**Matching a target formation energy within crystals of space group C2**

Search among 14 crystals of space group C2 for a formation energy of −0.9321 eV/atom within 0.1000 eV/atom, calculating one candidate at a time with PBE in SIESTA 5.4.2. From earlier calculations, the candidates have the following mean nearest-neighbour distances.

```
candidate       mean nearest-neighbour distance (Å)
TaGaAs                                         2.65
In4N3F3                                        2.20
LaYTa2O8                                       1.99
CaZn2O3                                        2.04
Cu4SiCS6                                       2.03
CuAuSi4Sn4                                     2.58
ScInSi2O7                                      1.74
Al2GaIn2P5                                     2.43
Ga4In4Sb3As3P2                                 2.58
Ti2Cr6CN3                                      1.93
In3As2P                                        2.63
ScInN2                                         2.27
Si2SnS6                                        2.20
Sb2AsPO10                                      1.75
```

For crystals of space group C2, earlier results link a larger mean nearest-neighbour distance mostly to a higher formation energy, which guides the next choice. Run 1 is LaYTa2O8, with formation energy at −3.3108 eV/atom. The result is too low, so TaGaAs follows, its mean nearest-neighbour distance larger at 2.65 Å. Result −0.1875 eV/atom. The last two results, joined by a straight line, reach the target at a mean nearest-neighbour distance of approximately 2.49 Å. The next candidate is therefore Al2GaIn2P5 (2.43 Å), giving −0.4289 eV/atom. The result is too high, so ScInN2 follows, its mean nearest-neighbour distance smaller at 2.27 Å. Result −0.9499 eV/atom. That meets the target. The search ends with this crystal after four runs.